Crystals of space group P6_3/mmc: selection by Young's modulus

Goal: among 8 crystals of space group P6_3/mmc, find one with a Young's modulus of 257 GPa, within 6 GPa. Young's modulus is calculated one candidate at a time with PBEsol in VASP 6.6.1. Mean nearest-neighbour distance of the candidates, from earlier calculations:

| candidate | mean nearest-neighbour distance (Å) |
|---|---|
| Nb2SiS | 2.515 |
| KTaO2 | 2.259 |
| Ti3Al | 2.793 |
| CsLiS | 2.817 |
| RbLiS | 2.754 |
| GaAgO2 | 2.018 |
| KLiS | 2.695 |
| NaLiS | 2.567 |

The choice follows a trend seen before in crystals of space group P6_3/mmc. A larger mean nearest-neighbour distance there mostly means a lower Young's modulus.

First candidate: Nb2SiS. Young's modulus: 189 GPa. The result is below target, so KTaO2, with a smaller mean nearest-neighbour distance of 2.259 Å, is next. It gives 253 GPa. The result is close enough to 257 GPa, so this crystal is the one. Search finished.